Here I looked for the strain along [11-20] under uniaxial stress that gives AlGaO3 (R-3) a volume per atom of 9.227 Å³, allowing a deviation of 0.006 Å³. All runs used MACE-MPA-0 in MACE 0.3.16. Since the calculations can only be done at -3, -2, -1 and 0 %, the question really comes down to which of these settings gets closest.

The first run, at 0 %, gives 9.340 Å³. The current result is too high, and stretching a crystal usually gives it more volume. Putting those two together, the next setting to try was -1 %. It gave 9.300 Å³. The last two points, joined by a straight line, hit the target at about -2.8 %. The nearest setting to that is -3 %, which comes out at 9.226 Å³. Since this is within the tolerance, the search is finished, with three runs in total.